## Finding a target surface energy among films with (11-20) faces

Among 11 films with (11-20) faces, the search looks for one with a surface energy of 0.919 J/m² (within 0.040 J/m²). Each candidate is calculated separately with SevenNet-l3i5 in SevenNet. Earlier calculations give the mean nearest-neighbour distance for every candidate, as shown in the following table.

```
candidate	crystal structure	film	mean nearest-neighbour distance (Å)
MnCoN2(11-20)	R3m	7.4 Å	1.8018
CoAuAs2(11-20)	P-3m1	7.7 Å	2.4106
Mg2Zn3TeSe4(11-20)	R3m	8.2 Å	2.4938
Cs3K2AgSb2(11-20)	R-3m	9.3 Å	3.3339
In2AsP(11-20)	R3m	6.3 Å	2.6021
Li2AlGa2As(11-20)	P3m1	8.5 Å	2.6228
SnGeSiC(11-20)	R3m	3.8 Å	2.0192
ZnSiN2(11-20)	P3m1	9.2 Å	1.7814
MnFeSeS(11-20)	R3m	3.5 Å	2.3296
ZnGeN2(11-20)	P3m1	4.8 Å	1.8554
AlGa2Sb2As(11-20)	P3m1	8.5 Å	2.5638
```

Within films with (11-20) faces, previous results show an opposite trend between the two properties: as the mean nearest-neighbour distance increases, the surface energy mostly decreases. The next candidate is chosen with this in mind.

The first candidate is MnFeSeS(11-20), and its surface energy comes out as 0.046 J/m². The last result is too low, so a crystal with a smaller mean nearest-neighbour distance is next: MnCoN2(11-20), whose mean nearest-neighbour distance is 1.8018 Å. It gives 1.087 J/m². Drawing a straight line through the last two points gives a mean nearest-neighbour distance of roughly 1.8870 Å for the target, and the nearest remaining candidate, ZnGeN2(11-20) (1.8554 Å), yields 1.181 J/m². ZnGeN2(11-20) did not follow the rule of thumb: its result lies further from the target. The mean nearest-neighbour distance is therefore not all that matters. The search goes on. To bring the result down, the search picks a crystal with a larger mean nearest-neighbour distance: SnGeSiC(11-20) (2.0192 Å). It gives 0.890 J/m². It matches the target of 0.919 J/m², so the search ends here.